### Target mean nearest-neighbour distance of TaFePb2O6 (P4/mmm) and the corresponding biaxial strain in the (110) plane

The question is at which biaxial strain in the (110) plane the mean nearest-neighbour distance of TaFePb2O6 (P4/mmm) comes to 2.118 Å, within 0.002 Å. It was answered by calculations with r2SCAN using VASP. Results can be obtained at -3.6, -2.4, -1.2 and 0 %, and at no other settings.

The search was begun at 0 %, where 2.121 Å was obtained. The result up to this point was too high. This, together with the fact that stretching a crystal usually moves its atoms apart, led to -1.2 % being calculated next, and 2.113 Å was obtained. The search ended without a suitable setting. The target of 2.118 Å lies between the results for the neighbouring settings -1.2 % and 0 %, but neither is within the tolerance. The closer of the two is 0 %, with 2.121 Å, and a straight line between the two results reaches the target at about -0.5 %.